For AlIn2AsP2 (Imm2), the aim is to find the strain along [010] under uniaxial stress at which the volume per atom becomes 25.211 Å³, within 0.020 Å³. This was done with MACE-MPA-0, using MACE. I should say that runs are possible at -3, -2, -1 and 0 % and at nothing in between.

Starting at 0 %, the result was 25.414 Å³.

The value so far is too high. Since stretching a crystal usually gives it more volume, the next setting belongs on the side that corrects this, so I tried −1 %, which gives 25.311 Å³.

Drawing a straight line through the last two results puts the target at roughly −2.0 %. The closest setting I could use was −2 %, and it gave 25.201 Å³.

That meets the target within the tolerance, so there was no need to go further. In all, the search used three runs.